We searched 13 crystals that contain molybdenum for one with a volume per atom of 9.6 Å³, within 0.2 Å³. Each candidate was calculated in turn with PBEsol in the unnamed plane-wave code. Below, the candidates are listed with their known mean atomic mass.

```
candidate           mean atomic mass (u)
TaW5Mo2 (I4/mmm)                  161.51
WMoSi3Ge (Amm2)                    72.78
HfNbMo2N4 (P4/mmm)                 64.92
NbMoSi4 (Cmmm)                     50.20
TiMo3 (Fm-3m)                      83.93
TiTaMo4 (Cmmm)                    102.10
Rh8Mo (I4/mmm)                    102.14
WMoN2 (Pmc2_1)                     76.95
HfTi2MoN4 (I-4m2)                  53.28
HfTi2MoSi4 (Pm)                    60.31
WMoSi2Ge2 (I4_1md)                 80.20
VMo3N4 (P-3m1)                     49.35
TaMoN (P3m1)                       96.97
```

Among crystals that contain molybdenum, a higher mean atomic mass mostly goes with a larger volume per atom, according to earlier results. This trend guided the search.

1. We began with HfNbMo2N4, which gives 10.4 Å³.
2. To lower the result, we chose HfTi2MoN4, whose mean atomic mass is lower (53.28 u). This gives 10.0 Å³.
3. The value is too high. The next candidate, VMo3N4, has a lower mean atomic mass of 49.35 u and gives 9.5 Å³.

The result lies within the tolerance. This crystal is the one sought for a target of 9.6 Å³, found after three runs.